Here the question is which of 10 crystals that contain silver reaches a band gap of 1.71 eV, within 0.07 eV. We answer it by calculating one candidate after another with RPBE in PySCF. The crystal structures rest on a relaxation with PBEsol, carried out before the present calculations.

The known mean atomic mass of the candidates is collected in the following table.

| candidate | structure | mean atomic mass (u) |
|---|---|---|
| AgRu | WC type | 104.47 |
| AlAgO2 | P6_3/mmc | 41.71 |
| CdAg3 | P6_3/mmc | 109.00 |
| AlAgSeS | P-4 | 61.47 |
| AlAg | P4/nmm | 67.43 |
| TaNbAg2O6 | P4/m | 58.56 |
| LiAgCl2 | P4/mmm | 46.43 |
| TaAg | P4/nmm | 144.41 |
| AlAgSe2 | I-42d | 73.20 |
| Ag2GePbS4 | Aem2 | 77.98 |

For crystals that contain silver, earlier results link a higher mean atomic mass to a smaller band gap in most cases, and the search relies on this link.

A calculation for TaAg, the first candidate, yields 0.00 eV. To raise the result, the next candidate is AlAgSe2, whose mean atomic mass of 73.20 u is lower. It gives 1.31 eV. A linear estimate calls for a mean atomic mass of about 51.46 u. The nearest candidate still untried is LiAgCl2, at 46.43 u, and its result is 1.46 eV. The result falls short of the target. We turn to a crystal with a lower mean atomic mass, AlAgO2 with 41.71 u, and obtain 1.66 eV. The result for AlAgO2, 1.66 eV, meets the target, so the search stops after four runs.